# The minimum direct gap of Sc3AlGa2N6 (Cm) as a function of the biaxial strain in the (100) plane

The target is a minimum direct gap of 2.75 eV for Sc3AlGa2N6 (Cm), with a tolerance of 0.02 eV. The setting to be varied is the biaxial strain in the (100) plane. All runs use r2SCAN in the unnamed plane-wave code. The crystal structures had been relaxed beforehand with PBE. Runs are possible at -0.8, 0, +0.8 and +1.6 %, and at no other setting.

At 0 %, the starting point, the value is 2.86 eV. So far the value is too high. To learn which way to go, we calculate at +0.8 % as well. This gives 2.76 eV. The target of 2.75 eV is thus met. The search required two runs.